Which of 14 point defects in crystals that contain oxygen has a change in volume per atom of 2.0 %, within 0.2 %? Candidates are calculated one after another with PBEsol in the unnamed plane-wave code.

The table lists the distance to the site's neighbours for each candidate, known from earlier calculations.

| candidate | crystal structure | defect | mean distance to neighbours (Å) |
|---|---|---|---|
| MnO2 | rutile | V-doped, cell of 24 atoms | 1.8694 |
| MgZnGe2O6 | R3 | F-doped, cell of 40 atoms | 2.1052 |
| AlBiO3 | R3c | Ge-doped, cell of 40 atoms | 1.9056 |
| MoO3 | P2_1/c | Rh-doped, cell of 32 atoms | 1.9208 |
| Cu2O | Pn-3m | Te-doped, cell of 24 atoms | 2.1946 |
| AlHO2 | Pa-3 | N-doped, cell of 32 atoms | 1.3219 |
| AlGa2InO6 | R3 | Ge-doped, cell of 40 atoms | 1.9935 |
| Ba2ZrO4 | I4/mmm | S-doped, cell of 35 atoms | 2.4574 |
| Hf3SiO8 | Immm | Sb-doped, cell of 48 atoms | 2.0916 |
| NaTiO2 | R3m | Pb-doped, cell of 28 atoms | 2.4050 |
| TaInO4 | P2/c | 12.5% H | 2.0947 |
| LiTaO3 | R3c | Fe-doped, cell of 40 atoms | 2.1399 |
| Mg2Zn3CdO6 | P3m1 | 8.33% Ga | 2.0486 |
| LaGaO3 | R-3c | 4.17% P | 2.2245 |

The choice is guided by earlier results for point defects in crystals that contain oxygen: those with a larger distance to the site's neighbours mostly have a larger change in volume per atom. The first candidate is Ge-doped AlBiO3, with a change in volume per atom of 0.5 %. The value is below the target. A candidate with a larger distance to the site's neighbours, Mg2Zn3CdO6 with 8.33% Ga at 2.0486 Å, gives 0.7 %. With the result too low, Te-doped Cu2O is chosen for its larger distance to the site's neighbours of 2.1946 Å. It returns 4.8 %. The last two points, taken on a straight line, suggest a distance to the site's neighbours of about 2.0949 Å. The best remaining match is TaInO4 with 12.5% H, with 2.0947 Å, and its result is 2.1 %. The search ends here, since this crystal meets the target of 2.0 %.